The task is to find the biaxial strain in the (001) plane at which Si4Ge3Sn (Pm) has a density of 4.062 g/cm³, to within 0.010 g/cm³, using calculations with PET-OMat-S in UPET. The set of possible settings is fixed: runs can be made at -2, -1, 0, +1 and +2 %, but not at any other value.

The first calculation, at 0 %, yields 3.997 g/cm³.

Our current result is too low, and we know that stretching a crystal usually lowers its density. This tells us which side of the range to search, and the next run, with -1 %, gives 4.057 g/cm³.

That meets the target of 4.062 g/cm³: at -1 % the value is 4.057 g/cm³, and the search ends after two runs.